The aim is to find, among 15 crystals of space group P1, one with a formation energy of -1.62 eV/atom within 0.06 eV/atom. Candidates are calculated one after the other with r2SCAN in the unnamed code.

The following table gives each candidate with its volume per atom, taken from earlier calculations.

| candidate | volume per atom (Å³) |
|---|---|
| Ta5NbCN2 | 13.4 |
| Si3SnSe7S | 27.5 |
| MgGa2TeSe3 | 27.4 |
| SiGe3N4O2 | 13.3 |
| BeCu2GeTe3Se | 24.2 |
| Ti3GeN4O2 | 15.8 |
| ZnCu2GeTeSe3 | 23.1 |
| ZnCdSn2As2P2 | 25.4 |
| Al2GaInN4 | 11.8 |
| ZnCd8Hg3Se10S2 | 27.9 |
| Mg4Se3S5 | 22.1 |
| Si3SnO8 | 18.9 |
| AlGa5Sb2As4 | 24.7 |
| Pb2BiSb3S6O6 | 19.5 |
| In4As2PN | 24.1 |

For crystals of space group P1, earlier results indicate that the formation energy is mostly higher where the volume per atom is larger. The choice of candidates follows this.

For the first candidate, Si3SnSe7S, the formation energy comes out as -0.50 eV/atom.

Being above the target, this calls for a smaller volume per atom. Ti3GeN4O2, at 15.8 Å³, gives -1.66 eV/atom.

This crystal satisfies the tolerance and is the one looked for, and the search concludes after two runs.